At what biaxial strain in the (001) plane does LiBr (rock salt) have a volume per atom of 20.69 Å³, within 0.04 Å³? This is determined by calculation, using PBE in Quantum ESPRESSO. For this study, calculations are possible at -1, 0, +1 and +2 % and at no other setting.

We began at +2 %, which gives 21.42 Å³. The result stands too high, and stretching a crystal usually gives it more volume. On that basis 0 % is chosen next and gives 20.91 Å³. On a linear estimate the target lies at roughly -0.9 %, so the next run was at -1 %. It gives 20.67 Å³. The value falls within tolerance, which concludes the search after three runs.